# Screening crystals of space group Cm by mean nearest-neighbour distance

Which crystal, of 10 crystals of space group Cm, reaches a mean nearest-neighbour distance of 1.8575 Å, within 0.0400 Å? Candidates are calculated singly with MACE-MPA-0+D3(BJ) in MACE. The mean atomic mass of each candidate is already known:

| candidate | mean atomic mass (u) |
|---|---|
| GaAlAs2 | 62 |
| In6Se5S | 93 |
| HfTi2Pb3O9 | 69 |
| LuAl2GaO6 | 39 |
| GaAlP2 | 40 |
| GaAlN2 | 31 |
| Ga2TeSe | 87 |
| Al3InO6 | 29 |
| Sb4AsTe4Br | 115 |
| Bi2Sb2Se3S3 | 99 |

Earlier results for crystals of space group Cm show that those with a higher mean atomic mass mostly have a larger mean nearest-neighbour distance. This guides the choice of candidate. Ga2TeSe comes first. Its mean nearest-neighbour distance is 2.4931 Å. Since the value is too high, LuAl2GaO6 is tried next for its lower mean atomic mass of 39 u. It gives 1.8317 Å. This crystal meets the target of 1.8575 Å, and the search ends after two runs.